### Finding the share of Au replaced by Co at which Au (fcc) reaches a target density

Which share of Au replaced by Co gives Au (fcc) a density of 12.7 g/cm³, within 0.5 g/cm³? Runs with PBEsol in VASP are carried out until this is settled. Only the settings 0, 50, 75 and 100 % can be used in the calculations.

A first calculation is made at 100 %. The result is 9.4 g/cm³. An extreme setting was tried first. Its result falls short of the target, which leaves settings on one side only. Next: 75 %, with 12.8 g/cm³. Since this is within the tolerance, the search is complete. If one interpolates between the runs, the value 12.7 g/cm³ itself corresponds to a setting of about 75.7 %.